# A target effective electron mass among crystals of four elements

This part of the data set looks for a crystal among 10 crystals of four elements whose effective electron mass is 0.251 mₑ, to within 0.010 mₑ. Candidates are calculated one after the other with SOGGA11 in VASP. For each candidate, the band gap is already available from earlier calculations and is collected in the table that follows.

| candidate | band gap (eV) |
|---|---|
| CaAlSbO (P6_3mc) | 1.295 |
| CaAlPO (P6_3mc) | 2.255 |
| CaAlAsO (P6_3mc) | 2.049 |
| Zn2GeSnAs4 (I-4) | 0.328 |
| CaAlBiO (P6_3mc) | 1.001 |
| Cd2SiSnP4 (I-4) | 1.192 |
| Mg2AlAgS4 (Aem2) | 1.755 |
| Mg2GeSnP4 (I-4) | 1.044 |
| Ba2Al3GaO8 (P3) | 4.710 |
| BaAlGaO4 (P6_3) | 4.500 |

Since earlier results for crystals of four elements show that those with a larger band gap mostly also have a larger effective electron mass, the band gap served as a guide in choosing the next candidate. The first candidate is Cd2SiSnP4, which gives 0.182 mₑ. The result is too low. A crystal with a larger band gap is chosen next, namely Mg2AlAgS4, with 1.755 eV, and the calculation gives 0.254 mₑ. This crystal is therefore the one the search was looking for, found after two runs.